**Adjusting strain along [001] under uniaxial stress to bring Hf3SnO8 (Amm2) to a target transverse strain**

Target for Hf3SnO8 (Amm2): a transverse strain of 0.150 %, within 0.020 %. I vary the strain along [001] under uniaxial stress and calculate each setting with PET-OMat-S in UPET. The settings available to me are -1.5, -0.75, +0.75 and +1.5 %, and no others.

Starting point: -0.75 %, giving 0.080 %. The value so far is too low. Since a crystal that is stretched in one direction usually shrinks across it, I moved to -1.5 %, which gives 0.163 %.

The result matches the target of 0.150 % closely enough, so I end the search. For exactly 0.150 %, interpolation between the runs gives a setting of about -1.383 %.